We looked for the strain along [0001] under uniaxial stress at which HfV4C3 (P6_3/mmc) has a volume per atom of 11.27 Å³, to within 0.01 Å³, using r2SCAN in VASP. Calculations could be set up at -2, -1, 0, +1 and +2 % and at no other settings.

We started at 0 %, which gave 11.18 Å³.

Because stretching a crystal usually gives it more volume and the last result was too low, the next setting followed directly: +2 %. Its run gave 11.31 Å³.

Drawing a straight line through the last two results put the target near +1.4 %. The closest setting we could use was +1 %. It gave 11.24 Å³.

We found no setting that hit 11.27 Å³ within the tolerance. The neighbouring settings +1 % and +2 % fell on either side of it, and the closer result came from +1 %, at 11.24 Å³. A straight line through both results crossed the target near +1.4 %.